What pressure brings the density of Cu5Br4F (I4/mmm) to 6.44 g/cm³, within 0.03 g/cm³? This was settled by calculations with WC, using SIESTA 5.4.2. The settings at which runs are possible are limited to 0, 3, 6 and 9 GPa.

First, a run at 0 GPa was made, giving 5.94 g/cm³.

The run so far gave a value that is too low, and pressure raises the density. This points towards 6 GPa, which was run next and gave 6.44 g/cm³. This lies within the tolerance, and the search was stopped after two runs.